Using HSE06 in VASP, I calculate the band gap of 15 crystals that contain cadmium one at a time until one reaches 4.0 eV within 0.1 eV. I took the structures from an earlier relaxation with PBE.

The mean atomic mass of all candidates is known beforehand. It is given in the following table.

```
candidate	mean atomic mass (u)
MnCdTe2 (P3m1)	105.6
AlInCdO4 (R3m)	45.5
ZnCd3Hg2Se5S (P3m1)	102.6
Mn2Cd4Te3Se3 (Pm)	98.3
BeCd3Se2S2 (P3m1)	71.0
MgZn2Cd3O6 (Cm)	49.0
Cd3TeSeS (Imm2)	96.0
Mg2ZnCd3Se5S (P3m1)	73.2
ZnCdSiGeO6 (R3)	37.4
Zn2CdHgS4 (P3m1)	71.5
Cd6Te2SeS3 (P31m)	92.1
ZnCdO2 (R3m)	52.4
MgCdS2 (P3m1)	50.2
ZnBe2Cd3Se5S (P3m1)	70.6
Cd4Te2SeS (Pmm2)	102.0
```

For crystals that contain cadmium, earlier results link a higher mean atomic mass to a lower value of band gap in most cases. I pick candidates with this in mind.

1. My first run is for ZnBe2Cd3Se5S, and the result is 1.7 eV.
2. Below the target. A crystal with a lower mean atomic mass comes next, ZnCdSiGeO6 with 37.4 u, giving 3.9 eV.

That matches the target of 4.0 eV within the tolerance, and I stop after two runs.